For MgSc4ZnSe8 (F-43m), the biaxial strain in the (001) plane is varied until the volume per atom comes within 0.010 Å³ of 23.800 Å³, with each setting calculated in Quantum ESPRESSO at the PBEsol level. No setting other than -0.5, 0, +0.5 and +1 % can be used in a run.

At 0 %, a value of 23.729 Å³ is obtained in the first run. Because stretching a crystal usually gives it more volume and the current value is too low, +1 % is chosen for the next run. It yields 23.872 Å³. A straight line through the last two runs reaches the target at about +0.50 %. The nearest available setting, +0.5 %, is used next and gives 23.800 Å³. The search therefore ends, the target of 23.800 Å³ having been reached within the tolerance after three runs.